Calculations with PET-OMat-S in UPET 0.3.1 are used to locate the strain along [010] under uniaxial stress at which the density of Ba2TiSnO6 (Amm2) equals 6.344 g/cm³ to within 0.009 g/cm³. Runs are available only at -1.5, 0, +1.5 and +3 %.

The search starts at +1.5 %, where the value is 6.222 g/cm³.

Because stretching a crystal usually lowers its density, a value that is too low calls for a move toward −1.5 %. That run gives 6.346 g/cm³. This meets the target of 6.344 g/cm³ within the allowed deviation. No further runs are needed.